**Target mean nearest-neighbour distance for SrTiO3 (P6_3/mmc), varying the biaxial strain in the (0001) plane**

The question is at which biaxial strain in the (0001) plane the mean nearest-neighbour distance of SrTiO3 (P6_3/mmc) comes to 2.096 Å, within 0.001 Å. It is settled by PET-OMAD-S calculations run in UPET 0.3.1. Calculations are available at 0, +1.2, +2.4 and +3.6 % and at no other settings.

A first calculation at 0 % yields 2.073 Å. Current result too low, and stretching a crystal usually moves its atoms apart, so the search moves to +2.4 %. Result: 2.088 Å.

Drawing a straight line through the last two results puts the target near +3.7 %. Next run at +3.6 %, the nearest available, gives 2.096 Å. This is within the tolerance, so the search ends.